### Matching a target band gap within crystals that contain nitrogen

The question is which of 14 crystals that contain nitrogen has a band gap of 1.19 eV, within 0.10 eV. The band gap is calculated with LDA in ABINIT, one candidate at a time. Structural relaxation was done separately, with PBE, prior to the calculations reported here.

The following table lists the candidates with the mean atomic mass of each, taken as known.

```
candidate          mean atomic mass (u)
YSc2InN4 (I-4m2)                   43.7
InBi2N3 (P-3m1)                    95.8
TiSiSN2 (Cm)                       27.2
Al2GaB2N5 (R3m)                    21.5
ScBN2 (P3m1)                       20.9
YIn2N3 (Immm)                      60.1
Al2GaInN4 (P3m1)                   36.8
HfN (zinc blende)                  96.2
NbN (WC type)                      53.5
Sc3InN4 (Cmmm)                     38.2
GaAlN2 (P3m1)                      31.2
CrN (rock salt)                    33.0
Sc2InN3 (P-3m1)                    41.1
InAlN2 (Pmn2_1)                    42.5
```

Earlier results for crystals that contain nitrogen show that those with a higher mean atomic mass mostly have a smaller band gap, and this guides the choice of candidates.

The crystal YIn2N3 comes first, and its band gap turns out to be 0.29 eV. The value is too low, which points to a lower mean atomic mass. The next choice, Sc3InN4 at 38.2 u, yields 0.70 eV. Since the result lies below the target, the next candidate should have a lower mean atomic mass. The crystal TiSiSN2, with 27.2 u, gives 1.19 eV. This result lies within the tolerance, and the crystal is the one sought.